### The elastic constant C11 of crystals of the NiAs type and the choice of a crystal

Among 11 crystals of the NiAs type, we look for one whose elastic constant C11 is 146.3 GPa, to within 9.0 GPa. Each candidate is calculated in turn with MACE-MPA-0, using MACE.

Previous calculations provide the mean nearest-neighbour distance for all candidates. They are shown in the table that follows.

\begin{tabular}{lr}
\hline
candidate & mean nearest-neighbour distance (Å) \\
\hline
NiS & 2.381 \\
AuSn & 2.868 \\
NiTe & 2.677 \\
CoCu & 2.498 \\
TiCu & 2.490 \\
TiAl & 2.837 \\
SmY & 3.574 \\
AlRu & 2.556 \\
NiPd & 2.632 \\
NbPt & 2.695 \\
ZrC & 2.350 \\
\hline
\end{tabular}

In earlier results for crystals of the NiAs type, the crystals whose mean nearest-neighbour distance is larger mostly have an elastic constant C11 that is lower. This trend guides the choice.

Starting with NiPd, we find an elastic constant C11 of 262.2 GPa. To bring the value down, we move to a larger mean nearest-neighbour distance and take AuSn, at 2.868 Å. The calculation gives 90.9 GPa. Joining the last two results by a straight line, we expect the target at a mean nearest-neighbour distance of about 2.792 Å. Among those left, TiAl (2.837 Å) is nearest and gives 152.1 GPa. The calculation for TiAl gives 152.1 GPa, which meets the target. In all, three runs were needed.